At which strain along [0001] under uniaxial stress does the transverse strain of ZrMoCN (P3m1) reach 0.967 %, within 0.200 %? I answer this with r2SCAN calculations in VASP 6.6.1. The available settings are -3, -1.5, +1.5 and +3 %, and I have no runs between them.

My first run is at +1.5 % and yields -0.755 %.

So far the result is too low, and a crystal that is stretched in one direction usually shrinks across it. I therefore tried -1.5 % next and got 0.889 %.

It meets the target of 0.967 % within the tolerance, so I made no further runs.